For ZnHgSe2 (P3m1), I look for the biaxial strain in the (0001) plane at which the mean nearest-neighbour distance comes to 2.5388 Å, within 0.0010 Å, using r2SCAN in VASP. The available runs cover -1, 0, +1 and +2 %, with nothing in between.

My first run is at 0 %. It gives 2.5302 Å. The value so far is too low. Since stretching a crystal usually moves its atoms apart, I move to +1 %, which gives 2.5361 Å.

The value moves toward the target without reaching it, so I go on to +2 % and get 2.5409 Å. Although 2.5388 Å falls between the results for the neighbouring settings +1 % and +2 %, neither of them comes within the tolerance, so the search ends without a match. Of the two, +2 % comes closest with 2.5409 Å, and interpolating linearly between them puts the target near +1.6 %.